A target density among crystals of space group P3m1

We have 13 crystals of space group P3m1. We want one with a density of 9.2 g/cm³, give or take 0.3 g/cm³. Each candidate is calculated in turn with PBEsol in VASP 6.6.1.

Each candidate's mean atomic mass is known in advance, as follows:

```
candidate    mean atomic mass (u)
GaAuPdSb                      124
Hg3Te2S                       148
Fe2NiAg                        70
TiWSi                          87
Ga6AsP2N3                      50
CdGeN2                         53
Co2NiAg                        71
Sn2PbTe2Se                    130
CoNi2Pt3Si3                    94
MgS                            28
WSi2GeO8                       37
Al2NiAu                        77
Ta2VWN4                        82
```

Earlier results on crystals of space group P3m1 help here. Where the mean atomic mass is higher, the density is mostly higher. The next candidate is chosen on this basis. The first candidate is GaAuPdSb. Its density comes out as 10.6 g/cm³. We are above the target. We pick a crystal with a lower mean atomic mass. That is CoNi2Pt3Si3, with 94 u, and it gives 11.2 g/cm³. CoNi2Pt3Si3 did not behave as the rule of thumb predicts. Its result is further from the target. The mean atomic mass is only part of the picture. We are above the target. We pick a crystal with a lower mean atomic mass. That is Co2NiAg, with 71 u, and it gives 9.8 g/cm³. The linear estimate from the last two results is a mean atomic mass of about 61 u. Among the remaining candidates, CdGeN2 is nearest, with 53 u. The result is 6.6 g/cm³. Drawing a straight line through the last two results gives about 68 u for the mean atomic mass. Of those left, Fe2NiAg (70 u) is nearest: 9.2 g/cm³. This crystal is the one sought. The search took five runs.